Step by step: reaching a chosen band gap in PbSe (rock salt) by changing the pressure

Our question is simple to state: what pressure brings the band gap of PbSe (rock salt) to 0.40 eV, to within 0.01 eV? Calculations with r2SCAN in GPAW 26.7.0 will tell us. Before these calculations, the crystal structures had been relaxed with a different method, PBEsol. Runs are available at 0, 0.5, 1 and 1.5 GPa and at no other settings.

Our starting point is 0 GPa, which gives 0.49 eV. The value from the first run, made at the end of the range, is too high. The remaining settings all lie on one side, so 0.5 GPa comes next. It yields 0.46 eV.

From a linear estimate through the last two runs we get about 1.50 GPa, so we run at the nearest available setting, 1.5 GPa. It gives 0.40 eV. We are now close enough to the target of 0.40 eV, and the search is complete after three runs.